My question here is simple: what strain along [0001] under uniaxial stress brings the band gap of SiC (R3m) to 1.69 eV, give or take 0.01 eV? To find out, I ran PBEsol calculations in the unnamed plane-wave code. I could only run the calculations at 0, +1.5, +3 and +4.5 %, so the answer has to come from those settings.

I started at +1.5 % and got 1.84 eV. The result is too high, and I do not yet know which way to turn. At +3 %, I get 1.77 eV. Fitting a straight line to the last two runs points to about +4.7 %. The nearest setting, +4.5 %, gives 1.69 eV. That is close enough to the target of 1.69 eV, so the search ends after three runs.